At what pressure does the maximum zone-centre phonon frequency without LO shift of PdTe (NiAs type) reach 178.2 cm⁻¹, within 0.6 cm⁻¹? To be settled by rev-vdW-DF2 calculations in CP2K. Only 0, 1, 2 and 3 GPa can be run, and nothing else is available.

The first calculation, at 0 GPa, comes out at 165.1 cm⁻¹. A value below the target at the end of the range leaves only one direction open. The run with 1 GPa comes next and gives 169.8 cm⁻¹.

A straight line through the last two runs reaches the target at about 2.8 GPa. Nearest available setting is 3 GPa, which gives 178.0 cm⁻¹. That meets the target of 178.2 cm⁻¹ within tolerance. No further runs needed.